Searching among crystals with the rock-salt structure for a prescribed maximum zone-centre phonon frequency without LO shift

To identify, among 10 crystals with the rock-salt structure, a crystal with a maximum zone-centre phonon frequency without LO shift of 490.3 cm⁻¹ to within 20.0 cm⁻¹, LAK calculations in VASP 6.6.1 are carried out for one candidate after another.

Earlier calculations give the volume per atom of each candidate, as listed in the table below.

```
candidate  volume per atom (Å³)
BaSe                       38.2
TiC                        10.4
LaTe                       35.9
SrS                        28.0
CsCl                       42.2
BaS                        33.9
CsI                        58.3
InN                        13.0
HfN                        11.8
CdO                        13.7
```

In earlier results for crystals with the rock-salt structure, the volumes per atom and maximum zone-centre phonon frequencies without LO shift have mostly moved in opposite directions, a larger volume per atom usually meaning a lower maximum zone-centre phonon frequency without LO shift. The selection follows this pattern.

The calculation for CsCl, the first candidate, yields 115.6 cm⁻¹. The value lies below the target, and TiC, whose volume per atom of 10.4 Å³ is smaller, is tried next. The result is 548.1 cm⁻¹. On a linear estimate from the last two results, the target corresponds to a volume per atom of roughly 14.6 Å³. The closest remaining candidate is CdO, at 13.7 Å³, which yields 263.0 cm⁻¹. Joining the last two results by a straight line suggests a volume per atom near 11.1 Å³. Among those left, HfN (11.8 Å³) is the nearest and gives 488.2 cm⁻¹. This is the crystal that was looked for, and no further candidates need be examined.